The question was at which pressure the lattice parameter b of Rb2TaNbO6 (Pmm2) came to 5.5262 Å, within 0.0100 Å. This was answered by PBEsol calculations in GPAW 26.7.0. Only the settings 0, 5, 10 and 20 GPa were available for runs.

The series began at 0 GPa, with a result of 5.7513 Å. Since the value was too high and pressure usually shortens the lattice parameters, the setting was moved to 5 GPa. That run gave 5.6687 Å.

From a straight line through the last two points, the target lay at about 13.6 GPa. At 10 GPa, the nearest available setting, the result was 5.6124 Å. Fitting a straight line to the last two runs gave about 17.7 GPa. The closest setting on hand, 20 GPa, was run next and gave 5.5330 Å. The result lay within the tolerance, so the search stopped there.

The table below records every run, in the order in which it was carried out.

```
pressure (GPa)	b (Å)
0	5.7513
5	5.6687
10	5.6124
20	5.5330
```